**Search over pressure for a chosen lattice parameter c of BaMgC2O6 (R-3c)**

Calculations with PBE in VASP were used to find at which pressure the lattice parameter c of BaMgC2O6 (R-3c) came to 30.299 Å, within 0.200 Å. The available settings were limited to 0, 4, 8, 12 and 16 GPa, and no runs were made at other values.

Starting at 0 GPa, the calculation returned 34.368 Å.
The result up to this point was too high. Because pressure usually shortens the lattice parameters, the setting was changed to 4 GPa. This gave 32.951 Å.
From the last two runs, a linear estimate placed the target at roughly 11.5 GPa. The nearest setting available was 12 GPa, which gave 30.910 Å.
The straight line through the two most recent results crossed the target near 14.4 GPa. At 16 GPa, the nearest available setting, the result was 30.195 Å.
This was within the tolerance, and the search ended.